Matching a target band gap within a set of crystals of space group R3m

Using SIESTA 5.4.2 with PBE, we go through 10 crystals of space group R3m, one at a time, to find a band gap of 1.024 eV within 0.080 eV. Before these calculations, all structures had been relaxed with PBEsol.

The table below gives the known mean atomic mass of each candidate.

\begin{tabular}{lr}
\hline
candidate & mean atomic mass (u) \\
\hline
ZnCdTe2 & 108 \\
GaIn4Sb3As2 & 104 \\
BiFeO3 & 63 \\
Y2GaInN4 & 52 \\
Mg2Zn2CdS5 & 45 \\
ScInCd3O6 & 54 \\
Be3PbSe2S2 & 57 \\
Cd2AsCl & 84 \\
Ca3BiPO8 & 38 \\
CaZr2PbO6 & 53 \\
\hline
\end{tabular}

For crystals of space group R3m, earlier results suggest a simple guide: a higher mean atomic mass usually comes with a smaller band gap.

We start with BiFeO3, whose band gap comes out as 0.000 eV. The value falls short, so we look for a lower mean atomic mass. Mg2Zn2CdS5 has 45 u and gives 2.008 eV. A straight line through the last two results puts the target at a mean atomic mass of about 54 u. Of the crystals left, ScInCd3O6 comes nearest, at 54 u, and gives 0.636 eV. A linear estimate from the last two results points to a mean atomic mass near 51 u. Among those left, Y2GaInN4 is closest with 52 u, and its result is 1.051 eV. This is close enough, so the search ends with this crystal after four runs.